Screening films that contain arsenic for a target electron affinity

The task here is to pick out, from 12 films that contain arsenic, one with an electron affinity of 3.98 eV to within 0.04 eV. The electron affinity is calculated one crystal after another, using r2SCAN in the unnamed code. We already have the band gap for all candidates from earlier calculations:

| candidate | crystal structure | film | band gap (eV) |
|---|---|---|---|
| Ga4BSb2As3(11-20) | R3m | 4.0 Å | 1.537 |
| InBiSbAs(11-20) | R3m | 4.1 Å | 0.233 |
| GaInBiAs(11-20) | R3m | 13.2 Å | 0.480 |
| In3AsP2(100) | Imm2 | 8.4 Å | 1.462 |
| CdGeAsP(11-20) | R3m | 8.1 Å | 0.367 |
| BeSnAs2(110) | I-42d | 15.8 Å | 0.600 |
| In3Sb2As(010) | Imm2 | 20.7 Å | 0.409 |
| Ga3As2P(100) | I-4m2 | 10.0 Å | 1.081 |
| Al4Sb3As(11-20) | R3m | 4.3 Å | 1.874 |
| BAs(110) | zinc blende | 10.2 Å | 0.651 |
| Al2Ga2AsP3(010) | Cm | 7.9 Å | 1.576 |
| GaInAs2(11-20) | P3m1 | 8.3 Å | 1.576 |

Past results on films that contain arsenic point one way. A larger band gap usually comes with a smaller electron affinity, and that helps decide what to try.

I started with GaInAs2(11-20), which gives an electron affinity of 3.81 eV.

The result is below the target, so the next candidate should have a smaller band gap. In3AsP2(100) has 1.462 eV and comes out at 3.89 eV.

Too low. Going to a smaller band gap, I picked Ga3As2P(100) (1.081 eV), which gives 4.17 eV.

Nothing found after three runs. The goal was 3.98 eV, and the results point to a band gap somewhere between 1.081 eV and 1.462 eV. No candidate left to try sits in that range. The nearest value came from In3AsP2(100), with 3.89 eV.